# Finding the biaxial strain in the (100) plane that gives Co3NiSi8 (C2/m) a chosen mean nearest-neighbour distance

This search looks for the biaxial strain in the (100) plane at which the mean nearest-neighbour distance of Co3NiSi8 (C2/m) equals 2.2993 Å, to within 0.0001 Å. All runs are done with PBEsol in the unnamed plane-wave code. The available settings are -1.5, 0, +1.5 and +3 %, and no others can be run.

The first setting is 0 %, and it gives 2.2940 Å. The current result is too low, and stretching a crystal usually moves its atoms apart. The search therefore continues with +3 %, which gives 2.2995 Å. The target is enclosed by the runs at 0 % and +3 %. The next run, at +1.5 %, lies between them and gives 2.2990 Å. Among the available settings, none hits the target. The results for +1.5 % and +3 % bracket 2.2993 Å, and these two settings are neighbours. The better of them is +3 %, with 2.2995 Å. By linear interpolation, the target would be reached at roughly +2.4 %.